## Locating a wanted formation energy among crystals that contain aluminium

Among 12 crystals that contain aluminium, which one has a formation energy of -1.1277 eV/atom to within 0.0500 eV/atom? I find out by calculating candidates one by one with PET-OMat-S, in UPET 0.3.1.

The following table collects the mean nearest-neighbour distances of the candidates, taken from earlier calculations.

```
candidate          mean nearest-neighbour distance (Å)
TiNbAl6 (P4/mmm)                                 2.721
MnAlCo2 (Heusler)                                2.461
Al2CuIr (P6_3mc)                                 2.513
Al4InN5 (Immm)                                   2.032
Y2Sc5AlN8 (C222)                                 2.246
Al2CoNi (Cmmm)                                   2.481
Al3InAg4Se8 (C2)                                 2.497
Al4Sn (R-3m)                                     2.871
CrAlInCu (P4mm)                                  2.658
Hf2AlN (P6_3/mmc)                                2.422
TaAl10Cu (R-3)                                   2.749
Lu2AlAs3 (P-6m2)                                 2.794
```

I choose candidates with the help of earlier results for crystals that contain aluminium: in these, the mean nearest-neighbour distance and the formation energy mostly rise together, so a larger mean nearest-neighbour distance points to a higher formation energy.

For Al2CoNi, the first candidate, the result is -0.6169 eV/atom. Since the result lies above the target, I choose a candidate with a smaller mean nearest-neighbour distance. It is Y2Sc5AlN8 (2.246 Å), and the result is -1.7073 eV/atom. A linear estimate from the last two results places the target near a mean nearest-neighbour distance of 2.371 Å. The closest remaining candidate is Hf2AlN (2.422 Å). It gives -1.1093 eV/atom. This is the crystal I was looking for.